Adjusting the pressure until Ta2NbN3 (P-62m) has the wanted mean nearest-neighbour distance

I search for the pressure that gives Ta2NbN3 (P-62m) a mean nearest-neighbour distance of 2.0715 Å, within 0.0010 Å. The runs use PBEsol in VASP. Keep in mind that the setup allows 0, 2, 4 and 8 GPa and nothing else.

The first result, at 0 GPa, is 2.0817 Å.

The value so far is too high. Since pressure usually brings the atoms closer together, I move to 4 GPa, which gives 2.0743 Å.

The step helps but falls short, so 8 GPa is next. It gives 2.0672 Å.

Although 2.0715 Å falls between the results for the neighbouring settings 4 GPa and 8 GPa, neither of them comes within the tolerance, so the search ends without a match. Of the two, 4 GPa comes closest with 2.0743 Å, and interpolating linearly between them puts the target near 5.6 GPa.